Search among crystals of space group Cm for a specified minimum direct gap

From a set of 11 crystals of space group Cm, a crystal with a minimum direct gap of 0.679 eV (tolerance 0.050 eV) is sought. The calculations are carried out with r2SCAN+rVV10 in VASP 6.6.1, for one candidate at a time. The structural parameters on which these values rest were obtained in an earlier relaxation with r2SCAN+D3(BJ).

For all candidates, the mean atomic mass is available in advance, as shown below.

| candidate | mean atomic mass (u) |
|---|---|
| GaB4As2N3 | 30.48 |
| TiSn3SeS7 | 58.95 |
| AlB4As2N3 | 26.21 |
| InSb3Te6 | 124.57 |
| Ga5InSe6 | 78.11 |
| Bi3SbTe6 | 151.43 |
| W2Mo2Se5S3 | 87.55 |
| Al6Te2Se3S | 57.17 |
| InB4As2N3 | 34.99 |
| Sb4TeSe5 | 100.95 |
| Ga3In3TeSe5 | 89.67 |

The search is guided by earlier results for crystals of space group Cm: in these, a higher mean atomic mass is mostly accompanied by a smaller minimum direct gap.

1. The initial calculation, for InB4As2N3, returns 1.114 eV.
2. With the value too high, Ga5InSe6 is chosen next for its higher mean atomic mass of 78.11 u. The calculation returns 1.228 eV.
3. The result for Ga5InSe6 runs against the expected trend, moving away from the target. The mean atomic mass therefore offers only partial guidance, and the search continues. With the value too high, InSb3Te6 is chosen next for its higher mean atomic mass of 124.57 u. The calculation returns 0.695 eV.

With this result inside the tolerance, the crystal sought has been found after three runs.